Which of 9 crystals of space group Immm has a volume per atom of 18.130 Å³, within 0.800 Å³? We calculate the volume per atom candidate by candidate with PBEsol in VASP. Each candidate comes with a known mean atomic mass, as listed here:

| candidate | mean atomic mass (u) |
|---|---|
| V2NiSi6 | 37 |
| Mg2FeNiF8 | 26 |
| KIn2Cl3 | 63 |
| TaNbV2S8 | 53 |
| Ba2BiSb2 | 145 |
| Hf2NbC3 | 81 |
| K2PbO2 | 63 |
| Sc3In2N5 | 43 |
| WB4 | 45 |

For crystals of space group Immm, earlier results link a higher mean atomic mass with a larger volume per atom in most cases. The next choice relies on this.

Candidate one is Mg2FeNiF8, which yields 11.210 Å³. Too low. Next comes TaNbV2S8, with a higher mean atomic mass of 53 u. We obtain 18.299 Å³. That is within the tolerance, so the search has found its crystal.